Among 15 crystals that contain manganese, we look for an effective hole mass of 0.52 mₑ within 0.10 mₑ, computing each candidate with PBEsol in VASP 6.6.1. For each candidate, the band gap is known from earlier calculations. The table lists these values.

```json
[
  {"candidate": "Na6Mn2AsPC2O14", "structure": "Pm", "band gap (eV)": 1.423},
  {"candidate": "MnCdTe2", "structure": "Cm", "band gap (eV)": 0.925},
  {"candidate": "MnTl4SnF12", "structure": "R-3m", "band gap (eV)": 2.114},
  {"candidate": "MnCdC2O6", "structure": "R-3", "band gap (eV)": 1.719},
  {"candidate": "Sr2MnGeO6", "structure": "P-3m1", "band gap (eV)": 1.287},
  {"candidate": "MnIn2F4", "structure": "I4/mmm", "band gap (eV)": 0.305},
  {"candidate": "MnCdS2", "structure": "R3m", "band gap (eV)": 0.337},
  {"candidate": "Ca3Mn2O8", "structure": "R-3m", "band gap (eV)": 0.794},
  {"candidate": "MgMnCd2S4", "structure": "Pm", "band gap (eV)": 0.907},
  {"candidate": "LiMn2FeO6", "structure": "R3", "band gap (eV)": 0.640},
  {"candidate": "MnS", "structure": "R-3m", "band gap (eV)": 0.350},
  {"candidate": "MnSe", "structure": "R-3m", "band gap (eV)": 0.302},
  {"candidate": "MnZnO3", "structure": "R-3", "band gap (eV)": 1.468},
  {"candidate": "CsMnSb", "structure": "P4/nmm", "band gap (eV)": 0.597},
  {"candidate": "MnCdB4H16", "structure": "Cmm2", "band gap (eV)": 2.004}
]
```

Earlier results for crystals that contain manganese show that those with a larger band gap mostly have a larger effective hole mass. This guides the choice of the next candidate.

The first candidate is MnTl4SnF12, and its effective hole mass comes out as 2.46 mₑ.

This is too high, so we take a crystal with a smaller band gap next: MnCdTe2, whose band gap is 0.925 eV. It gives 0.50 mₑ.

With 0.50 mₑ, MnCdTe2 reaches the target of 0.52 mₑ. We stop after two runs.